### Search among crystals of space group P3m1 for a given mean nearest-neighbour distance

The aim was to find which of 12 crystals of space group P3m1 had a mean nearest-neighbour distance of 2.6889 Å, within 0.0400 Å. The mean nearest-neighbour distance was calculated with r2SCAN in VASP 6.6.1, one candidate at a time. Each candidate was listed with its mean atomic mass, which was known beforehand.

<table>
<tr><th>candidate</th><th>mean atomic mass (u)</th></tr>
<tr><td>B3SbN2</td><td>30.37</td></tr>
<tr><td>Cd3HgTeSe3</td><td>112.79</td></tr>
<tr><td>Hg4Te3Se</td><td>158.02</td></tr>
<tr><td>In5Tl3Te4</td><td>141.47</td></tr>
<tr><td>SiC3</td><td>16.03</td></tr>
<tr><td>InAu2SnSb</td><td>149.85</td></tr>
<tr><td>Ta3WC2</td><td>125.12</td></tr>
<tr><td>Al2GaN3</td><td>27.62</td></tr>
<tr><td>Ru2Mo2As3C</td><td>78.85</td></tr>
<tr><td>Ta3Nb5N8</td><td>69.96</td></tr>
<tr><td>In2SbAs</td><td>106.58</td></tr>
<tr><td>Si6Ge5Sn</td><td>54.20</td></tr>
</table>

The choice of candidates followed earlier results for crystals of space group P3m1, in which a higher mean atomic mass mostly came with a larger mean nearest-neighbour distance.

Calculation began with Hg4Te3Se, whose mean nearest-neighbour distance came out at 2.7856 Å. A result that high called for a lower mean atomic mass. The next candidate, InAu2SnSb, with a mean atomic mass of 149.85 u, gave 2.8123 Å. Contrary to the rule of thumb, InAu2SnSb gave a result further from the target. The mean atomic mass evidently did not decide everything, and the search continued. A result that high called for a lower mean atomic mass. The next candidate, In5Tl3Te4, with a mean atomic mass of 141.47 u, gave 3.1330 Å. With In5Tl3Te4, the result went the wrong way despite the rule of thumb, which showed that the mean atomic mass alone did not settle the matter. The search was continued. A result that high called for a lower mean atomic mass. The next candidate, In2SbAs, with a mean atomic mass of 106.58 u, gave 2.6996 Å. This crystal was the one sought, and no further candidates were examined.